Matching a required effective electron mass within a set of crystals that contain silicon

Our goal is a crystal with an effective electron mass of 0.25 mₑ, allowing 0.01 mₑ either way. There are 11 crystals that contain silicon to choose from, and each calculation, done with PBEsol+D3(BJ) in GPAW, covers one of them. A relaxation with PBEsol provided the crystal structures for these calculations. The table below lists the band gap of each candidate, known from earlier calculations.

```json
[
  {"candidate": "ZnSiN2 (R-3m)", "band gap (eV)": 2.2},
  {"candidate": "ZnSiN2 (P3m1)", "band gap (eV)": 0.7},
  {"candidate": "Si2GeO6 (C2)", "band gap (eV)": 4.7},
  {"candidate": "CdSiAs2 (I-42d)", "band gap (eV)": 0.6},
  {"candidate": "Si3Ge3N8 (R3)", "band gap (eV)": 3.1},
  {"candidate": "Si2CO6 (C2)", "band gap (eV)": 6.2},
  {"candidate": "SiO2 (Imma)", "band gap (eV)": 6.5},
  {"candidate": "SiC (zinc blende)", "band gap (eV)": 1.3},
  {"candidate": "SiGeSn2Se4S4 (C2)", "band gap (eV)": 1.6},
  {"candidate": "Si3SnO8 (P2/m)", "band gap (eV)": 3.0},
  {"candidate": "SiO2 (P4_12_12)", "band gap (eV)": 5.6}
]
```

Earlier results for crystals that contain silicon show that those with a larger band gap mostly have a larger effective electron mass. We use this to guide the choice.

First up is Si2GeO6, with a result of 0.52 mₑ. Since the result exceeds the target, the next candidate has a smaller band gap. This is ZnSiN2 (R-3m) (2.2 eV), which gives 0.43 mₑ. That's above the target. Next is ZnSiN2 (P3m1), whose band gap is smaller at 0.7 eV, and it gives 0.23 mₑ. Being below the target, the result points to a larger band gap. For SiC (band gap 1.3 eV), the calculation gave 0.28 mₑ. The search ends without finding a suitable crystal. By our rule and the values computed so far, the band gap should lie between 0.7 eV and 1.3 eV, yet none of the remaining candidates falls there. The closest result was for ZnSiN2 (P3m1), which gave 0.23 mₑ.